For Y3ZnTlP4 (P-43m), the lattice parameter a depends on pressure. The aim is a value of 6.381 Å, within 0.007 Å. The calculations are done with r2SCAN in the unnamed code. The settings at which a calculation may be performed are restricted to 0, 1, 2 and 3 GPa.

The search begins at 0 GPa. There the value is 6.477 Å.

So far the result was too high. It is known that pressure usually shortens the lattice parameters. That pointed to 2 GPa as the next setting. The run gave 6.382 Å.

This is within the tolerance. The search ends here.